### Locating a target elastic constant C11 among crystals of space group R-3

A crystal with an elastic constant C11 of 57.2 GPa, within 9.0 GPa, was searched for among 14 crystals of space group R-3. To this end, the elastic constant C11 was computed with SevenNet 0.13.0, using SevenNet-l3i5, for one candidate at a time.

The following table lists the candidates together with their formation energy, taken from earlier calculations.

```
candidate,formation energy (eV/atom)
InSbF6,-2.300
NiMo6Te8,-0.139
Lu2CdSiO6,-2.744
La2TiSnO6,-2.795
ScInO3,-2.528
Al3GaS6,-0.896
La2SnPbO6,-2.379
La3Pd2,-0.674
AlGaO3,-2.414
La2HgSnO6,-2.208
La2TiPbO6,-2.808
Li2TaNbSe6,-0.776
Ti2SnPbO6,-2.141
La2MgSiO6,-3.134
```

For crystals of space group R-3, earlier results indicate that the elastic constant C11 is mostly lower when the formation energy is higher. This relation was applied in selecting the candidates.

Initially, ScInO3 was calculated, and its elastic constant C11 was found to be 267.8 GPa. As the value was too high, Li2TaNbSe6 was taken next because of its higher formation energy of -0.776 eV/atom. A value of 69.5 GPa was obtained. Fitting a straight line to the last two results pointed to a formation energy of about -0.667 eV/atom. Next was La3Pd2, with -0.674 eV/atom, the nearest available. Result: 51.5 GPa. Agreement within the tolerance was thereby obtained, and the search among the crystals was ended after three runs.